Among 14 crystals of space group R3m, one with a density of 5.80 g/cm³ (within 0.30 g/cm³) is sought. Candidates are calculated one after the other with PBEsol in Quantum ESPRESSO.

The known values of mean atomic mass for all candidates are given in the following table.

| candidate | mean atomic mass (u) |
|---|---|
| AlB3As2N2 | 30 |
| Ga7AsP6 | 53 |
| HfNb2V2N5 | 54 |
| LiZn5O3F5 | 34 |
| Hf2TiNbN4 | 69 |
| Al2Ga3Bi2Sb3 | 105 |
| Ca2ZrTiO6 | 32 |
| GaInP2 | 62 |
| Hg4Te3Se | 158 |
| MgGeSb2 | 85 |
| HfTaC | 124 |
| CdPb4Te4S | 148 |
| Al2Ga3SbAs4 | 68 |
| CoPdRu2Si8 | 49 |

Among crystals of space group R3m, mean atomic mass and density mostly rise together according to earlier results. This trend was used to pick the next candidate.

1. The search begins with AlB3As2N2. Its density comes out as 4.49 g/cm³.
2. To bring the result up, CoPdRu2Si8 was tried, having a higher mean atomic mass of 49 u. It gives 5.70 g/cm³.

This crystal is thus the one that was sought, found after two runs.